The question addressed here is which of 14 crystals that contain gadolinium has a volume per atom of 19.30 Å³, within 0.60 Å³. The volume per atom is calculated for one candidate at a time with PBE+U in VASP.

The table below gives the mean atomic mass, known in advance, for every candidate.

| candidate | structure | mean atomic mass (u) |
|---|---|---|
| GdGaO3 | Pnma | 54.99 |
| SmGd3Al4O12 | Pm | 46.10 |
| Gd2TiZnO6 | P2_1/c | 52.37 |
| GdAl3GaCo | Pmma | 61.14 |
| GdGa2NiHg2 | Cmcm | 126.09 |
| Gd8Ga3Co | P6_3mc | 127.18 |
| GdNi3Si2 | Imma | 64.92 |
| NdGdPb9 | Pmmn | 196.94 |
| Gd3Zn7Au4 | Immm | 122.66 |
| GdInCu5 | Pnma | 84.26 |
| CsGdW2O8 | C2/c | 65.49 |
| Gd3YO6 | R-3 | 65.66 |
| GdLu2Fe7Si2 | P6_3/mmc | 79.52 |
| Gd3Os2Ge3 | Cmcm | 133.76 |

Among crystals that contain gadolinium, previous calculations indicate that a higher mean atomic mass generally accompanies a larger volume per atom. The search is directed accordingly.

The search begins with SmGd3Al4O12, for which the calculation gives 10.70 Å³. Since the value falls short of the target, the search turns to a crystal with a higher mean atomic mass, namely Gd3Zn7Au4 (122.66 u). The result is 19.31 Å³. The result matches the target of 19.30 Å³, so this crystal is the one sought, found after two runs.